Problem: which of the 16 crystals of space group R3m that contain sulfur has a maximum zone-centre phonon frequency without LO shift of 930.11 cm⁻¹, to within 10.00 cm⁻¹? The maximum zone-centre phonon frequency without LO shift is calculated with PET-OMAD-S in UPET, one candidate at a time. From earlier calculations, the mean nearest-neighbour distances of the candidates are as follows.

| candidate | mean nearest-neighbour distance (Å) |
|---|---|
| MgHgS2 | 2.471 |
| Ti4SeS7 | 2.410 |
| Zn3Pb2SeS4 | 2.438 |
| Cu4TeSeS2 | 2.274 |
| NaBS2 | 2.045 |
| Zn3Cd2TeS4 | 2.401 |
| Zn3CdSe3S | 2.407 |
| MgHg4S5 | 2.512 |
| Cd2Pb3Te2S3 | 2.903 |
| CdZnS2 | 2.371 |
| Zn2TeS | 2.399 |
| BePb3SeS3 | 2.527 |
| CdHgS2 | 2.529 |
| Be3CdSe3S | 2.235 |
| BeHg3SeS3 | 2.368 |
| GeSnSeS | 2.717 |

Among crystals of space group R3m that contain sulfur, a larger mean nearest-neighbour distance has mostly gone with a lower maximum zone-centre phonon frequency without LO shift in earlier results, and we use this to choose.

The first candidate is CdZnS2. Its maximum zone-centre phonon frequency without LO shift comes out at 322.30 cm⁻¹.

The value is too low. Moving to a smaller mean nearest-neighbour distance, NaBS2 (2.045 Å) gives 929.92 cm⁻¹.

Result: NaBS2 gives 929.92 cm⁻¹, which meets the target. Two runs were needed in all.